We search for the shear strain between [1-100] and [0001] that sets the phonon-limited hole mobility at 300 K of InN (wurtzite) to 115 cm²/(V s) within 3 cm²/(V s). Each run uses r2SCAN in VASP 6.6.1. The mobility also draws on other calculations: HSE06 bands from VASP, and GGA electron–phonon couplings from Quantum ESPRESSO. Calculations are available only at 0, +1.5, +3 and +4.5 %.

We start at 0 %. This gives 54 cm²/(V s). A value that is too low results from the first, extreme setting. Only the settings on one side stay in play. +3 % follows and gives 86 cm²/(V s). Fitting a straight line to the last two points gives roughly +5.7 %. The nearest setting we can use is +4.5 %. It returns 115 cm²/(V s). This is within the tolerance, so no further run is needed.